Here I determine, with LDA calculations in VASP, the pressure at which CuAgSe (Cmcm) has a change in volume per atom of -23.416 % within 0.800 %. The available settings are 5, 10, 15 and 20 GPa, and I have no runs between them.

The run at 20 GPa comes first and gives -24.983 %.
The first run uses the setting at one end of the range and gives a value that is too low. Only settings on one side remain, so 15 GPa comes next. It gives -23.047 %.
This result is within the tolerance, which ends the search after two runs.
Between the runs, interpolation gives about 15.95 GPa for exactly -23.416 %.